# Setting the minimum direct gap of MgSn2O3 (single layer) by varying the strain along a shortest lattice vector under uniaxial stress

The task is to find the strain along a shortest lattice vector under uniaxial stress at which MgSn2O3 (single layer) has a minimum direct gap of 2.331 eV, to within 0.006 eV. Each run uses LDA in VASP. Runs can only be done at 0, +1, +2 and +4 %. Nothing in between is available.

The first run, at +1 %, gives 2.301 eV.

The first value lies below the target. Which way to move is not yet known, so a second run follows at 0 %, with 2.271 eV.

The linear estimate from the last two runs puts the target near +2.0 %. We run at +2 %, the closest setting, and obtain 2.330 eV.

The target of 2.331 eV is met within the tolerance, and the search finishes after three runs.